The question is which of 10 crystals that contain antimony has a mean nearest-neighbour distance of 2.455 Å, to within 0.010 Å. The mean nearest-neighbour distance is calculated for one candidate at a time with PET-OMAD-S+D3(BJ) in UPET.

Known values of mean atomic mass for all candidates:

| candidate | mean atomic mass (u) |
|---|---|
| Al5GaSb6 (P-4m2) | 78 |
| Al2InSbAs2 (I-4m2) | 73 |
| In6Sb2As3P (P31m) | 99 |
| Al2SbP (P3m1) | 52 |
| AlIn2Sb3 (P3m1) | 104 |
| Al6SbAs3P2 (P31m) | 48 |
| AlGaInSbAs2 (C2) | 81 |
| InSb (zinc blende) | 118 |
| BaMg2Sb2 (P-3m1) | 86 |
| Al3Sb2P (Imm2) | 59 |

As a guide: in earlier results for crystals that contain antimony, a higher mean atomic mass usually came with a larger mean nearest-neighbour distance.

A first run on Al6SbAs3P2 returns a mean nearest-neighbour distance of 2.403 Å. Below target, hence a candidate with a higher mean atomic mass: Al2SbP, with 52 u, giving 2.428 Å. Since that is too low, Al2InSbAs2 is run next for its higher mean atomic mass (73 u). It gives 2.515 Å. A straight line through the last two results puts the target at a mean atomic mass of about 59 u. Of those left, Al3Sb2P (59 u) is nearest, and it gives 2.448 Å. This crystal meets the target of 2.455 Å, so no further candidates need checking.